The aim is to find the biaxial strain in the (001) plane at which SiPb2Se4 (P2_1/c) has an in-plane stress of -0.16 GPa, to within 0.03 GPa. Each trial setting is calculated with PET-OMAD-S using UPET. Runs are available at -1.5, -0.75, +0.75 and +1.5 % and at no other settings.

We begin at -1.5 % and obtain -0.36 GPa. The value obtained so far is too low. Since more stretching needs more tensile stress, the next run uses -0.75 %, which gives -0.15 GPa.

The result is close enough to the target of -0.16 GPa, and no further runs are needed. By interpolation between the runs, exactly -0.16 GPa would fall at roughly -0.786 %.